**Finding the share of S replaced by Se that gives TaCu3S4 (P-43m) the formation energy we want**

To find the share of S replaced by Se at which the formation energy of TaCu3S4 (P-43m) comes to -0.5897 eV/atom (within 0.0090 eV/atom), I did a series of PET-OMat-S+D3(BJ) calculations with UPET. Only 0, 25, 50, 75 and 100 % are available as settings for these runs.

The first run, at 0 %, gave -0.6173 eV/atom. Because the starting run was at the edge of the settings and fell short, the candidates narrowed to one side. Running 50 % gave -0.5210 eV/atom. From a linear estimate through the last two runs, the target should be at about 14 %. At 25 %, the nearest available setting, the result was -0.5705 eV/atom. Neither of the adjacent settings 0 % and 25 % gets within the tolerance, although -0.5897 eV/atom lies between what they give. The best of them is 25 %, with -0.5705 eV/atom. By linear interpolation the target would be reached at about 15 %, which is not one of the available settings.